The aim is the share of Nb replaced by Ta at which NbP (I4_1md) has a density of 9.8 g/cm³, to within 0.2 g/cm³. Calculations use PBE in SIESTA. Only the settings 0, 25, 50, 75 and 100 % are available for calculation, and no values in between can be run.

A first run at 25 % yields 7.6 g/cm³. That is too low, and one run does not show which way to go, so a second run follows at 0 %. It gives 6.4 g/cm³. A linear estimate puts the target at roughly 71 %, so the next run is at 75 %, the closest setting. It gives 9.9 g/cm³. Since the result is within the tolerance, the search ends.